To find out which share of K replaced by Rb brought the volume per atom of K2SeBr3Cl3 (R-3m) to 29.815 Å³ (within 0.070 Å³), I did a series of calculations in VASP with PBE+D3(BJ). Runs were possible at 0, 25, 50, 75 and 100 % and at no other settings.

Starting at 100 %, I got 30.483 Å³. The result from the first run, made at an end setting, was too high. Because no setting existed past that end, the search could only continue in one direction, and 75 % gave 30.144 Å³.

A straight line through the last two runs reached the target at about 51 %. The nearest available setting was 50 %, which gave 29.801 Å³. That was within the tolerance of the target, so the search stopped there.

For reference, these were all the runs, in the order they were done:

```
share replaced (%)  volume per atom (Å³)
100                               30.483
75                                30.144
50                                29.801
```